There are 10 crystals that contain phosphorus. We need one with an effective hole mass of 0.29 mₑ within 0.01 mₑ. Each candidate is run separately with GLLB-SC in GPAW. Before these calculations, the structures were relaxed with PBEsol. Earlier runs already give the minimum direct gap for all candidates. See the table.

```
candidate  structure  minimum direct gap (eV)
Ga5As3P2          Cm                    1.735
AlGa5P6         P3m1                    2.830
Al4Sb3P        P-43m                    1.724
Ga2InP3         P3m1                    1.866
GaInP2           R3m                    1.485
AlInP2           R3m                    2.809
Ga2InP3        I-4m2                    2.183
AlP         wurtzite                    3.928
Ga2AsP            Cm                    1.647
OsP2            Pnnm                    1.774
```

Guide for the choice: among crystals that contain phosphorus, a larger minimum direct gap has mostly come with a larger effective hole mass in earlier results.

First candidate: AlP. Its effective hole mass is 0.50 mₑ. The result is above target. We move to a smaller minimum direct gap and pick Ga2InP3 (I-4m2) (2.183 eV). Result: 0.23 mₑ. A linear estimate puts the target at about 2.571 eV in minimum direct gap. The nearest candidate left is AlInP2, with 2.809 eV. Result: 0.31 mₑ. Summary after three runs: the wanted crystal should have a minimum direct gap from 2.183 eV to 2.809 eV. This estimate comes from the results and the search rule. No remaining candidate fits the interval. The best result was 0.31 mₑ, for AlInP2.